To identify which of 11 crystals of three elements has an effective hole mass of 0.30 mₑ, within 0.07 mₑ, candidates are calculated singly with mBJ in VASP 6.6.1. Structural relaxation preceded these calculations and was carried out with PBEsol.

The minimum direct gap of each candidate is known from earlier calculations and is listed below.

```
candidate  structure  minimum direct gap (eV)
Ge3SnO8         C2/m                    3.125
BiSbSe3           Cc                    1.116
Mg2SnS3        P-3m1                    2.220
ScGaO3           R3m                    4.182
Mg2HgO3        P-3m1                    2.283
TiGe3O8         C2/m                    3.342
In3As2P         P3m1                    0.837
HfSiO4          Cmmm                    3.595
Na3Ca2Cl7     I4/mmm                    6.521
SnSb2O6        P-31m                    2.222
HfSO           P2_13                    4.701
```

In earlier results for crystals of three elements, the effective hole mass is mostly larger when the minimum direct gap is larger. This relation is used to select the next candidate.

The calculation for Mg2HgO3, chosen first, gives an effective hole mass of 1.24 mₑ. Too high. Moving to a smaller minimum direct gap, the next candidate is BiSbSe3 (1.116 eV), with a result of 0.55 mₑ. This is above the target, so the next candidate has a smaller minimum direct gap: In3As2P, with a minimum direct gap of 0.837 eV. It gives 0.15 mₑ. The search ends without a match. From the results so far and the rule that guided the search, the wanted crystal should have a minimum direct gap between 0.837 eV and 1.116 eV, but none of the untried candidates lies in that interval. The closest result was that of In3As2P, at 0.15 mₑ.